A prescribed volume per atom for Sc2InN3 (I4/mmm) and the strain along [001] under uniaxial stress required to reach it

The strain along [001] under uniaxial stress at which the volume per atom of Sc2InN3 (I4/mmm) attains 11.602 Å³, to within 0.010 Å³, is to be determined. For this purpose, calculations are carried out with PBEsol using ABINIT 10.8.3. The settings open to calculation are restricted to -2.4, -1.2, 0, +1.2 and +2.4 %.

The search is begun at 0 %, where 11.677 Å³ is obtained.
The value obtained so far is too high. Since stretching a crystal usually gives it more volume, the next run is made at -1.2 %, which gives 11.609 Å³.
The tolerance is thereby met, and no further runs are needed.